The aim is a crystal among 15 crystals of space group Imm2 whose band gap is 0.797 eV, within 0.100 eV. The band gap is obtained with LDA in Quantum ESPRESSO for one candidate after another. All calculations use crystal structures relaxed previously with r2SCAN. The mean atomic mass is already known for each candidate:

| candidate | mean atomic mass (u) |
|---|---|
| Ti2VMoN2 | 45.1 |
| Zr2NbCN2 | 52.6 |
| B3SbAs2 | 50.7 |
| GaInBN3 | 39.6 |
| ZrHf3N4 | 85.3 |
| NaNO2 | 17.2 |
| VWN2 | 65.7 |
| Al2GaAs3 | 58.1 |
| NaLaZr2O6 | 44.0 |
| Pd3PtSiGe3 | 95.0 |
| YScInN3 | 48.5 |
| SiGeO4 | 27.5 |
| BaSrZr2O6 | 50.3 |
| MgAl2Ga2CdO8 | 32.7 |
| TiTaCo2Ru2 | 91.5 |

Among crystals of space group Imm2, a higher mean atomic mass has mostly gone with a smaller band gap in earlier results. The search uses this to pick the next candidate.

1. For YScInN3, the first candidate, the band gap comes out as 1.098 eV.
2. The target lies below this value, so B3SbAs2, at a higher mean atomic mass of 50.7 u, is calculated next: 0.792 eV.

This is the crystal sought. The search took two runs.